Our goal is a crystal with a mean nearest-neighbour distance of 2.78 Å, within 0.03 Å, chosen from 14 crystals of two elements. The calculations use SevenNet-l3i5 in SevenNet 0.13.0, and we run them for one candidate at a time. The table below lists the mean atomic mass of each candidate, which is already known:

```
candidate   structure  mean atomic mass (u)
Y2O3             Pccn                 45.16
Ni3Sb        P6_3/mmc                 74.46
GaP              R-3m                 50.35
AuPt           P4/mmm                196.03
Y2O3             R-3c                 45.16
FePt3      Cu3Au type                160.27
ZrO2         P4_2/mnm                 41.07
SiC         rock salt                 20.05
WC            WC type                 97.93
SnPb3             R3m                185.08
MnNi3          I4/mmm                 57.75
TiSi             Pnma                 37.98
InNi2        P6_3/mmc                 77.40
Al4Co15        P4/mmm                 52.21
```

Let us use what is already known about crystals of two elements. For these crystals, earlier results show that a higher mean atomic mass mostly comes with a larger mean nearest-neighbour distance, and this helps us decide which candidate to try.

First we take WC, for which the mean nearest-neighbour distance is 2.21 Å. Since the value is too low, a crystal with a higher mean atomic mass is chosen next. This is AuPt, with 196.03 u, and it gives 2.85 Å. If we draw a straight line through the last two results, it reaches the target at a mean atomic mass of roughly 185.30 u. The closest remaining candidate is SnPb3 (185.08 u), which gives 3.00 Å. The result for SnPb3 moved away from the target, against the rule of thumb. So the mean atomic mass is not all that matters here. We continue the search. Since the value exceeds the target, the next candidate should have a lower mean atomic mass. The calculation for FePt3, whose mean atomic mass is 160.27 u, gives 2.76 Å. This lies close enough to 2.78 Å, so the search ends with this crystal after four runs.